**Search over pressure for a prescribed Fermi velocity of Cu3Au (Cu3Au type)**

This section describes a search for the pressure that brings the Fermi velocity of Cu3Au (Cu3Au type) to 8.540 ×10⁵ m/s, within 0.010 ×10⁵ m/s. All runs use PBEsol in the unnamed code. Calculations are available only at the following settings: 0, 5, 10, 15 and 20 GPa.

An initial calculation at 20 GPa yields 8.671 ×10⁵ m/s. At the extreme setting used first, the computed value is too high. The remaining settings lie on a single side, and 10 GPa is taken next. It gives 8.566 ×10⁵ m/s.

The change was in the correct direction but insufficient. Continuing to 0 GPa gives 8.471 ×10⁵ m/s. The straight line through the two latest results crosses the target at about 7.3 GPa. Accordingly, the next run is made at 5 GPa, the closest available setting. It gives 8.517 ×10⁵ m/s. No available setting reproduces 8.540 ×10⁵ m/s within the tolerance. The neighbouring settings 5 GPa and 10 GPa bracket the target, and the better of them, 5 GPa, gives 8.517 ×10⁵ m/s. A straight line through both results reaches the target at approximately 7.3 GPa.